### Finding the share of P replaced by N that gives Al4AsP3 (Amm2) a target mean nearest-neighbour distance

We want the mean nearest-neighbour distance of Al4AsP3 (Amm2) to come to 2.15 Å, give or take 0.02 Å, and we look for the share of P replaced by N that does this. Each run is a PBEsol calculation in VASP. Keep in mind that runs are possible only at 0, 33.3, 66.7 and 100 %.

At 0 %, the starting point, the result is 2.38 Å. The first run used a setting at one end of the range, and its value came out too high. That leaves only settings on one side, so the next run uses 33.3 %, which gives 2.16 Å. Since this lies within the tolerance, we stop here.